Using UPET 0.3.1 with PET-MAD-S 1.6, runs at several settings were made to find the share of Ge replaced by Si at which the mean nearest-neighbour distance of Ge2SnN4 (Pm) is 1.8747 Å, within 0.0040 Å. Only the settings 0, 25, 50, 75 and 100 % were available for the runs.

Starting at 50 %, the calculation returns 1.8158 Å. As the value so far is too low and one run gives no direction, a second calculation at 0 % was carried out, with the result 1.8760 Å. This is close enough to the target of 1.8747 Å, so the search ended after two runs.